### Searching crystals that contain tantalum for a given density of states near the Fermi level

Among 12 crystals that contain tantalum, I looked for one with a density of states near the Fermi level of 0.631 states/eV per atom to within 0.020 states/eV per atom, running PBEsol in GPAW 26.7.0 on one candidate after the other. The crystal structures were relaxed with PBE beforehand, and these calculations use those geometries. For each candidate the mean atomic mass is already available, as listed here.

| candidate | structure | mean atomic mass (u) |
|---|---|---|
| Ta3AgW4 | Pm | 173.3 |
| TaVSe5 | I4mm | 89.5 |
| TaNbP2 | Imm2 | 84.0 |
| TaSiC2 | R3m | 58.3 |
| TaVSe4 | Cmmm | 91.3 |
| ZrTaSi2 | Pmm2 | 82.1 |
| TaSi2 | P6_222 | 79.0 |
| TaFeNiPt | P4mm | 122.6 |
| Ta2NbMoP4 | Pm | 84.3 |
| TaGe2Pb2C | P3m1 | 125.4 |
| TiTa2Si6 | C222 | 64.3 |
| Ba2TaRuO6 | Fm-3m | 65.3 |

In earlier results for crystals that contain tantalum, the mean atomic mass and the density of states near the Fermi level mostly rise together. A higher mean atomic mass therefore points to a higher density of states near the Fermi level, and that guides the choice.

Starting with TaSiC2, the calculated density of states near the Fermi level is 0.394 states/eV per atom. Too low. The next candidate is TaVSe4, whose mean atomic mass is higher at 91.3 u, and it gives 0.724 states/eV per atom. Drawing a straight line through the last two results gives a mean atomic mass of roughly 82.0 u. The closest remaining match is ZrTaSi2 at 82.1 u, with a result of 0.533 states/eV per atom. A linear estimate from the last two points places the target near a mean atomic mass of 86.8 u. The nearest candidate left is Ta2NbMoP4 (84.3 u), which gives 0.327 states/eV per atom. The result for Ta2NbMoP4 moved away from the target, against the rule of thumb, so the mean atomic mass is not all that matters here. The search goes on. To bring the value up, the next candidate has a higher mean atomic mass: TaVSe5 (89.5 u). The result is 0.635 states/eV per atom. That matches the target within the tolerance, so the search stops with this crystal.